I want the strain along [100] under uniaxial stress at which Cd3TeSe2 (Cmc2_1) has a band gap of 1.120 eV, to within 0.006 eV. To find it, I run r2SCAN calculations in the unnamed plane-wave code. The settings available to me are -3.6, -2.4, -1.2 and 0 %, and nothing in between.

Starting at -2.4 %, I get 1.049 eV. The value is below the target. To learn which direction raises it, I run a second point at -1.2 % and get 1.093 eV. From the last two points, a straight line gives roughly -0.5 %. The closest setting I can use is 0 %, and it gives 1.122 eV. The result lies within the tolerance, and I end the search.